We determine the biaxial strain in its plane at which NbCoTe2 (single layer) attains a minimum optical phonon frequency of 49.13 cm⁻¹ to within 0.60 cm⁻¹, using PBEsol in the unnamed plane-wave code. Runs can be carried out only at -2, -1, 0, +1 and +2 %, with no intermediate settings.

Starting from +2 %, the calculation gives 27.92 cm⁻¹. The opening run at the edge of the range produced a value that is too low. With one side excluded, the search continues at +1 %, which yields 35.31 cm⁻¹. From a straight line through the last two runs, the target lies near -0.9 %. Running at the nearest setting, -1 %, yields 49.43 cm⁻¹. The search is complete after three runs, since this value matches the target within the tolerance.